Exercise: matching a substitution energy within a set of tin-doped crystals

We are given 12 tin-doped crystals and need one with a substitution energy of 1.1 eV, to within 0.2 eV. Candidates are calculated one by one using PBEsol in the unnamed code. For each candidate, the change in volume per atom from earlier calculations is listed here.

\begin{tabular}{lrrr}
\hline
candidate & crystal structure & defect & change in volume (\%) \\
\hline
AlIn4Sb2P3 & R3m & Sn-doped, cell of 30 atoms & 0.047 \\
LaGa2PtIr & Cmme & Sn-doped, cell of 30 atoms & 1.429 \\
Sc2Ge2O7 & C2/m & Sn-doped, cell of 33 atoms & 1.852 \\
Al4Ga4As3P5 & Cm & Sn-doped, cell of 32 atoms & 2.266 \\
NbAlO4 & Pbcn & Sn-doped, cell of 48 atoms & 2.225 \\
WMo7N8 & Pmm2 & Sn-doped, cell of 32 atoms & 2.384 \\
Ti2CuSb3 & P-4m2 & Sn-doped, cell of 24 atoms & 0.198 \\
LaMgGa & P-62m & Sn-doped, cell of 27 atoms & 0.152 \\
GeTe & R3m & Sn-doped, cell of 54 atoms & 0.728 \\
Al3Ni2 & P-3m1 & Sn-doped, cell of 30 atoms & 1.504 \\
Hf3Ti3C2N4 & Cm & Sn-doped, cell of 36 atoms & 1.766 \\
FeSi & CsCl type & Sn-doped, cell of 32 atoms & 2.950 \\
\hline
\end{tabular}

Earlier results for tin-doped crystals show that those with a larger change in volume per atom mostly have a higher substitution energy. This guides the choice of the next candidate.

A first calculation on Sn-doped Al4Ga4As3P5 returns 2.3 eV. To bring the value down, Sn-doped Hf3Ti3C2N4 is calculated (change in volume per atom 1.766 %, smaller): 6.0 eV. Here the rule of thumb fails: Sn-doped Hf3Ti3C2N4 lies further from the target, so more than change in volume per atom matters. The search proceeds. To bring the result down, the search picks a crystal with a smaller change in volume per atom: Sn-doped AlIn4Sb2P3 (0.047 %). It gives 1.0 eV. Since this crystal meets the target, the search is complete after three runs.